The aim was to find which of 12 crystals that contain nitrogen has an elastic constant C44 of 149.09 GPa, within 6.00 GPa. Candidates were calculated one after another using PET-MAD-S 1.6 in UPET 0.3.1.

Earlier calculations provide the formation energy for every candidate. These values are given in the following table.

<table>
<tr><th>candidate</th><th>formation energy (eV/atom)</th></tr>
<tr><td>Y2Sc4InN7 (R3m)</td><td>-1.7963</td></tr>
<tr><td>TaW2N3 (P-6m2)</td><td>-0.5394</td></tr>
<tr><td>LuN (rock salt)</td><td>-2.1427</td></tr>
<tr><td>Sc2AlN3 (P4/mmm)</td><td>-1.8527</td></tr>
<tr><td>B3AsPN (P3m1)</td><td>-0.0970</td></tr>
<tr><td>Al4GaN5 (R-3m)</td><td>-1.2251</td></tr>
<tr><td>Hf2WCN2 (P3m1)</td><td>-1.0088</td></tr>
<tr><td>LiTaNCl (P-6m2)</td><td>-0.9994</td></tr>
<tr><td>SrInN (P4_2/mmc)</td><td>-0.3085</td></tr>
<tr><td>ScN (rock salt)</td><td>-2.2340</td></tr>
<tr><td>Sc2AlN3 (P-3m1)</td><td>-1.9272</td></tr>
<tr><td>Sc2AlInN4 (R3m)</td><td>-1.3978</td></tr>
</table>

Earlier results for crystals that contain nitrogen show that those with a higher formation energy mostly have a lower elastic constant C44. This trend guides the choice of candidates. We started with Y2Sc4InN7, which gave 118.89 GPa. The last result fell short of the target. We therefore moved to a lower formation energy and calculated LuN (-2.1427 eV/atom), obtaining 146.54 GPa. It is therefore the crystal that was looked for. The search required two runs.